The pressure at which MgZn3O4 (Pm) reaches the wanted density

In this part we want to find the pressure at which the density of MgZn3O4 (Pm) reaches 5.09 g/cm³, within 0.01 g/cm³. To answer this we ran calculations with PBE in Quantum ESPRESSO. The runs were limited to 0, 2, 4, 6 and 8 GPa, so no other settings were available to us.

We started at 0 GPa and got 4.80 g/cm³. Our current value is too low. From physics we expect that pressure raises the density. Following that, we chose 4 GPa, and it gave 4.95 g/cm³. Drawing a straight line through the last two results puts the target near 7.7 GPa, so we ran the closest available setting, 8 GPa, and got 5.08 g/cm³. This meets the target of 5.09 g/cm³ within the tolerance, which ends the search.